**The biaxial strain in the (0001) plane at which TiTa6 (R-3) attains a given volume per atom**

The question is at which biaxial strain in the (0001) plane the volume per atom of TiTa6 (R-3) reaches 18.49 Å³, within 0.03 Å³. Calculations with EAM in LAMMPS 22 Jul 2025 answer it. Calculations are available only at 0, +0.75, +1.5 and +2.25 %.

Starting at 0 %, the result is 17.98 Å³. The result is too low, and because stretching a crystal usually gives it more volume, the search moves to +1.5 %, where the value is 18.31 Å³. A linear estimate from the last two runs puts the target near +2.32 %. The closest setting available is +2.25 %, which gives 18.49 Å³. The result meets the target of 18.49 Å³ within the tolerance, so the search stops here.